### Selecting a crystal by band gap among crystals of three elements

Target: a band gap of 1.83 eV within 0.10 eV. Candidates: 15 crystals of three elements. Calculations: LDA, the unnamed code, one at a time.

Volume per atom of the candidates, from earlier calculations:

| candidate | volume per atom (Å³) |
|---|---|
| ScCo2Si2 (I4/mmm) | 12.9 |
| LaAuSb2 (P4/nmm) | 24.7 |
| GaAlAs2 (P-4m2) | 22.1 |
| CaTiO3 (Pnma) | 10.7 |
| GaAlN2 (P-4m2) | 10.6 |
| CsGeBr3 (cubic perovskite) | 31.1 |
| Hg3Se2S (P3m1) | 26.7 |
| Sc2BC2 (I4/mmm) | 11.2 |
| BaSeO (I4mm) | 24.3 |
| GaInAs2 (R3m) | 24.7 |
| Al2Ga3N5 (P3m1) | 10.7 |
| BaRh2As2 (I4/mmm) | 20.2 |
| YPd2P2 (I4/mmm) | 15.7 |
| Al3InN4 (Cm) | 11.3 |
| SrTeO (I4mm) | 32.5 |

Trend for crystals of three elements from earlier results: larger volume per atom, mostly smaller band gap. The candidates are chosen accordingly.

Run 1, YPd2P2: 0.00 eV. Too low, so a crystal with a smaller volume per atom is next: GaAlN2, with volume per atom 10.6 Å³. It gives 3.06 eV. The last two results, joined by a straight line, place the target near a volume per atom of 12.6 Å³. ScCo2Si2, with 12.9 Å³, comes nearest and gives 0.00 eV. Estimate (straight line, last two results): volume per atom of 11.5 Å³. Remaining candidate closest to it: Al3InN4, 11.3 Å³. Result: 2.41 eV. No crystal found. The volume per atom sought lies between 11.3 Å³ and 12.9 Å³, as follows from the results so far and the rule guiding the search. None of the remaining untried candidates has a volume per atom there. Closest value: 2.41 eV, for Al3InN4.